### Adjusting biaxial strain in the (001) plane to reach a set density of states near the Fermi level for WMoO5 (Amm2)

Question: at which biaxial strain in the (001) plane does the density of states near the Fermi level of WMoO5 (Amm2) reach 0.324 states/eV per atom, within 0.008 states/eV per atom? Answered by calculations with r2SCAN in VASP 6.6.1. Runs can be set up at 0, +1.2, +2.4 and +3.6 %. Intermediate settings are not possible.

Run 1, at 0 %, gives 0.290 states/eV per atom.
The starting setting was the end of the available range, and its value was too low. The search can move in one direction only. Next: +1.2 %, giving 0.329 states/eV per atom.
That meets the target 0.324 states/eV per atom within tolerance. Search stopped after two runs.
Interpolation between runs puts exactly 0.324 states/eV per atom at about +1.05 %.